At which biaxial strain in the (001) plane does Fe2Ni3Pt3 (P4mm) reach a strain normal to the plane of -2.7 %, within 0.4 %? EAM calculations in LAMMPS answer this. The calculations can be run at -2, -1, +1 and +2 % and at no other setting.

At +2 %: -4.0 %. So far the value is too low, and a crystal that is stretched in a plane usually gets thinner across it. This points to +1 %, giving -1.8 %. Result: no setting found. -2.7 % falls between the values for +1 % and +2 %. Closest: +1 % (-1.8 %). Straight-line estimate: about +1.4 %.